**Choosing the pressure that gives HfSnO4 (P4/mmm) a target minimum direct gap**

Here is a search problem. For HfSnO4 (P4/mmm), at which pressure does the minimum direct gap come to 1.65 eV within 0.01 eV? The runs use r2SCAN in VASP. For this exercise, a calculation can be done at 0, 4, 8 and 12 GPa, but not in between or beyond these values.

At 0 GPa, the first calculation gives 1.56 eV. We began at one end of the range and got a value below the target. The search can only continue in one direction now. Trying 4 GPa gives 1.65 eV. That is within the tolerance of the target, so no further runs are needed.